My goal was to find, among 12 crystals that contain tungsten, one whose formation energy comes to -1.90 eV/atom within 0.02 eV/atom. I ran PBEsol calculations in GPAW for one candidate at a time. I already had the mean nearest-neighbour distance of every candidate from previous calculations, listed below.

| candidate | structure | mean nearest-neighbour distance (Å) |
|---|---|---|
| AlWAs | I4mm | 2.66 |
| TaW2CN2 | P-6m2 | 2.19 |
| Ti4IrW3Si8 | Pm | 2.48 |
| WSi2 | fluorite | 2.53 |
| TiWC | R3m | 2.09 |
| Hf2Ta2WC5 | Imm2 | 2.22 |
| WSi2 | P6_222 | 2.56 |
| WMoPb2O8 | I-4 | 1.91 |
| TiAl6W | C2/m | 2.68 |
| NbW3Si8 | P2/m | 2.62 |
| NbW3 | Fm-3m | 2.75 |
| MnWSi2 | Amm2 | 2.39 |

I chose with one rule in mind: for crystals that contain tungsten, earlier results show the mean nearest-neighbour distance and the formation energy mostly rise together, so a larger mean nearest-neighbour distance points to a higher formation energy.

The first crystal I calculated was MnWSi2, which gave -0.13 eV/atom.

That was too high. I tried WMoPb2O8 next, with a mean nearest-neighbour distance of 1.91 Å, which is smaller, and found -1.89 eV/atom.

That makes this the crystal I was after, matching -1.90 eV/atom closely enough.